The biaxial strain in the (110) plane at which Li2Se (antifluorite) reaches a target minimum direct gap

We determine the biaxial strain in the (110) plane at which Li2Se (antifluorite) has a minimum direct gap of 3.927 eV. The tolerance is 0.008 eV. Calculations use r2SCAN as implemented in GPAW. Calculations are available only at 0, +0.5, +1 and +1.5 %.

The first run, at 0 %, gives 4.035 eV. At the edge of the available range, the first setting gives a value above the target. The search is thus restricted to one side. Setting +0.5 % is tried next and yields 3.980 eV. A linear estimate places the target near +0.98 %. The closest available setting is +1 %. The run gives 3.924 eV. With this result inside the tolerance, the search stops.